Which of 13 crystals that contain magnesium has a formation energy of −0.8967 eV/atom, within 0.1000 eV/atom? The formation energy is calculated with MACE-MPA-0 in MACE, one candidate at a time. Earlier calculations give the volume per atom of each candidate, as listed in the table below.

| candidate | structure | volume per atom (Å³) |
|---|---|---|
| Mg3Zr2O7 | Cmc2_1 | 11.908 |
| MgPbSeS | P3m1 | 31.526 |
| Mg2AgH3O | P4/mmm | 11.657 |
| Mg3ZnO4 | Cm | 11.388 |
| MgZnTe2 | R3m | 32.221 |
| MgSiO3 | Pnma | 8.442 |
| Mg2MnS3 | I-4m2 | 22.766 |
| LaLuMgS4 | I4mm | 22.250 |
| La2MgTiO6 | R-3 | 12.405 |
| Mg3HgTe2SeS | P3m1 | 30.491 |
| MgS | rock salt | 17.726 |
| Li2MgPbAsPO8 | P3 | 11.757 |
| MgZn2HgSe2S2 | Ima2 | 24.422 |

For crystals that contain magnesium, earlier results show that volume per atom and formation energy mostly rise together: a larger volume per atom usually means a higher formation energy. The choice follows from this.

The first candidate is MgZnTe2, with a formation energy of −0.6856 eV/atom.

The value exceeds the target, which points to a crystal with a smaller volume per atom. Mg3HgTe2SeS has 30.491 Å³, and its calculation gives −0.8684 eV/atom.

This crystal meets the target of −0.8967 eV/atom within the tolerance, so it is the one we wanted.